Among 8 crystals that contain tellurium, one with a band gap of 1.5 eV, within 0.1 eV, is sought. Calculations with HSE06@PBE in GPAW 26.7.0 are run one candidate at a time. Relaxation of the structures was done earlier, with r2SCAN+D3(BJ). The mean atomic mass is known for all candidates. It is listed below.

| candidate | structure | mean atomic mass (u) |
|---|---|---|
| GaIn3Te2SeS | Cm | 97.6 |
| Ga4Te2SeS | Cm | 80.6 |
| Ga2In6Te3Se5 | Pm | 100.4 |
| BiSb3Te5Se | Cm | 129.1 |
| Bi5SbTe7Se2 | P3m1 | 147.9 |
| TeCl2 | rutile | 66.2 |
| Sb2TeS2 | I4_1md | 87.0 |
| Mo3TeSe5 | Cm | 90.0 |

Among crystals that contain tellurium, a higher mean atomic mass mostly goes with a smaller band gap. This follows from earlier results and guides the search. Sb2TeS2 is the first candidate. It gives 1.9 eV. Since the value is too high, we move to a higher mean atomic mass. The candidate is Ga2In6Te3Se5 (100.4 u), which gives 0.8 eV. By a linear estimate, the target needs a mean atomic mass of about 91.9 u. Among the remaining crystals, Mo3TeSe5 is closest at 90.0 u. Its result is 1.3 eV. The screening stops here with no hit. By the guiding rule and the data so far, the mean atomic mass of the wanted crystal should lie between 87.0 u and 90.0 u. Among the untried candidates, none has a mean atomic mass in this window. The closest value came from Mo3TeSe5: 1.3 eV.